Aim: find the share of Sn replaced by Pb at which Si4Ge3Sn4C5 (Pm) has a formation energy of 0.4766 eV/atom, within 0.0060 eV/atom. Method: r2SCAN, run in VASP. No setting other than 0, 25, 50, 75 and 100 % can be run.

The search begins at 50 %, which gives 0.5573 eV/atom. Too high. The direction is not yet known, so a second run is made at 75 %. It gives 0.6139 eV/atom. Drawing a straight line through the last two results puts the target near 14 %. At 25 %, the nearest available, the value is 0.4969 eV/atom. The last step went the right way but not far enough. Next is 0 %, which gives 0.4652 eV/atom. No available setting reaches 0.4766 eV/atom within the tolerance. The target sits between the neighbouring settings 0 % and 25 %, and a straight line between their results meets it at about 9 %. The nearer of the two is 0 %, which gives 0.4652 eV/atom.